**Tuning the band gap of CdTe (zinc blende) by thickness of a film with (110) faces**

Using PW91 in PySCF, we look for the thickness of a film with (110) faces at which the band gap of CdTe (zinc blende) comes to 1.476 eV, with a tolerance of 0.020 eV. Before these calculations, we relax the crystal structures with PBE. We can only run the calculations at 7, 9.3, 11.7 and 14 Å.

The search starts at 11.7 Å, where the result is 1.326 eV. We are below the target but cannot yet tell which way to go, so we run at 14 Å as well. This gives 1.224 eV.

The last step goes in the wrong direction, so we try 7 Å, on the other side. This gives 1.580 eV. With the target enclosed by the runs at 7 Å and 11.7 Å, we move to 9.3 Å between them and find 1.484 eV. The run at 9.3 Å gives 1.484 eV and so meets the target. In all, we make four runs.